# On the density of crystals of space group R3m that contain phosphorus and the choice of a crystal with a set value

Which of 11 crystals of space group R3m that contain phosphorus comes to a density of 4.979 g/cm³, within 0.080 g/cm³, was determined through successive SevenNet-l3i5 calculations in SevenNet 0.13.0, one candidate per run.

Each candidate's mean atomic mass, which is known in advance, appears in the following table.

| candidate | mean atomic mass (u) |
|---|---|
| Ga5As3P2 | 64 |
| Al2Ga3P5 | 42 |
| Ga4Sb2AsP | 79 |
| AlGaSbP | 62 |
| Zn2AlInP2S2 | 50 |
| In5As3P2 | 86 |
| Al5As3P2 | 42 |
| BeSiP2 | 25 |
| Ga7As5P2 | 66 |
| In7As3P4 | 82 |
| Ga5As2P3 | 59 |

The choice was guided by earlier results for crystals of space group R3m that contain phosphorus, in which a higher mean atomic mass usually accompanied a higher density.

Starting with Al2Ga3P5, the calculation gives a density of 3.339 g/cm³.

Too low a value calls for a higher mean atomic mass, so In7As3P4, with 82 u, follows and gives 4.923 g/cm³.

This crystal is therefore the one that was sought, and the search ended there.